# Tuning the mean nearest-neighbour distance of Hf2TiO6 (I4/mmm) by pressure

The aim is to find the pressure that brings the mean nearest-neighbour distance of Hf2TiO6 (I4/mmm) to 2.135 Å, within 0.002 Å. Each run is a MACE-MPA-0 calculation in MACE 0.3.16. For reference, the available settings are 0, 4, 8 and 16 GPa, and no others.

The search starts at 16 GPa, with a result of 2.111 Å.
It is known that pressure usually brings the atoms closer together. With the current value too low, the next setting to try is 8 GPa, which yields 2.131 Å.
Since the change was in the right direction but too small, we continue to 0 GPa, which yields 2.153 Å.
With the target bracketed by 0 GPa and 8 GPa, the next setting is 4 GPa. It yields 2.142 Å.
The search stops here with no setting found. The target of 2.135 Å falls between the results for the neighbouring settings 4 GPa and 8 GPa, but both miss the tolerance. The closest result is 2.131 Å, for 8 GPa. Between them, a straight line reaches the target at about 6.5 GPa.